**Which of the crystals that contain selenium comes closest to a target Sommerfeld coefficient?**

Among 15 crystals that contain selenium, one with a Sommerfeld coefficient of 1.2 mJ/(K²·mol of atoms), within 0.1 mJ/(K²·mol of atoms), is to be found. Candidates are calculated one by one with PBEsol+DMFT in w2dynamics. Before these calculations, the structures were relaxed with a different method, r2SCAN+D3(BJ). The DMFT results are for the paramagnetic state at 600 K.

From earlier calculations we already know the quasiparticle mass enhancement of every candidate. These values are collected in the following table.

| candidate | mass enhancement |
|---|---|
| PdSe2 (Pnnm) | 1.10 |
| VSn3Se8 (P-3m1) | 1.99 |
| V2WSe4S2 (P3m1) | 1.57 |
| ZrHfV2Se8 (C2/m) | 1.94 |
| VSnSe4 (P2/m) | 1.77 |
| NbPt2Te3Se3 (P3m1) | 1.19 |
| V2Se (P4/nmm) | 1.29 |
| TiSe2 (R-3m) | 1.10 |
| NbSe2 (P6_3/mmc) | 1.20 |
| NiSe2 (P6_3mc) | 1.10 |
| Ni2PtSe6 (R-3) | 1.14 |
| RuSe4 (C2/m) | 1.06 |
| NbBSe (R-3m) | 1.05 |
| PdSe2 (CdI2 type) | 1.04 |
| VSe2 (R3m) | 1.60 |

We can be guided by a trend seen before in crystals that contain selenium: those with a larger quasiparticle mass enhancement mostly have a larger Sommerfeld coefficient.

A calculation for NbSe2 comes first and yields 2.8 mJ/(K²·mol of atoms). This is too high, so we turn to a crystal with a smaller quasiparticle mass enhancement: PdSe2 (CdI2 type), with 1.04. It gives 1.0 mJ/(K²·mol of atoms). Drawing a straight line through the last two points, we expect the target near a quasiparticle mass enhancement of 1.06. The closest remaining candidate is RuSe4, at 1.06, which yields 0.6 mJ/(K²·mol of atoms). The value for RuSe4 is further from the target than before. This shows that the quasiparticle mass enhancement alone does not fix the result, and the search continues. We are below the target, so we move to NbPt2Te3Se3, with a larger quasiparticle mass enhancement of 1.19. Its result is 1.8 mJ/(K²·mol of atoms). From a straight line through the last two results we estimate a quasiparticle mass enhancement of 1.12. The nearest candidate left is Ni2PtSe6, with 1.14, giving 1.3 mJ/(K²·mol of atoms). The result fits the target of 1.2 mJ/(K²·mol of atoms), so this is the crystal we wanted. In all, the search took five runs.